# TiN (rock salt): matching a target mean nearest-neighbour distance through the pressure

For TiN (rock salt), we looked for the pressure at which the mean nearest-neighbour distance was 2.1118 Å, give or take 0.0010 Å. We ran PBE in CP2K at one setting after another. We restricted ourselves to 0, 3, 6 and 12 GPa, because no calculations could be carried out at any other setting.

We began with a run at 3 GPa, which gave 2.1186 Å. We were too high at this stage. Since pressure usually brings the atoms closer together, we moved to 12 GPa, on the side that should correct this. That run gave 2.0979 Å. We drew a straight line through the last two results. It crossed the target at about 6.0 GPa, so we ran the nearest available setting, 6 GPa, and got 2.1114 Å. That was close enough, and the search ended here.

The following table summarizes each run described above, from the first to the last.

```
pressure (GPa)  mean nearest-neighbour distance (Å)
3                                            2.1186
12                                           2.0979
6                                            2.1114
```